Among 8 crystals of space group P-6m2, the aim is to find one with a Fermi velocity of 4.70 ×10⁵ m/s, within 0.10 ×10⁵ m/s. The Fermi velocity is calculated with rev-vdW-DF2 in Quantum ESPRESSO, one candidate at a time.

The starting point is the volume per atom of each candidate, taken from earlier calculations. The table lists them.

\begin{tabular}{lr}
\hline
candidate & volume per atom (Å³) \\
\hline
BeSiP2 & 16.498 \\
TiAlW & 15.752 \\
HfSiC2 & 13.061 \\
ZrSiC2 & 15.476 \\
BeSiAs2 & 17.981 \\
NbAlW & 16.671 \\
ZnSiN2 & 12.046 \\
TaAlW & 16.745 \\
\hline
\end{tabular}

Earlier results for crystals of space group P-6m2 show that a larger volume per atom mostly goes with a higher Fermi velocity. This trend guides the choice of candidates.

1. For the first candidate, ZnSiN2, the Fermi velocity is 3.43 ×10⁵ m/s.
2. This result is too low. A crystal with a larger volume per atom is taken next. This is HfSiC2, with a volume per atom of 13.061 Å³, and it gives 4.76 ×10⁵ m/s.

With this result the sought crystal is found. The search is complete.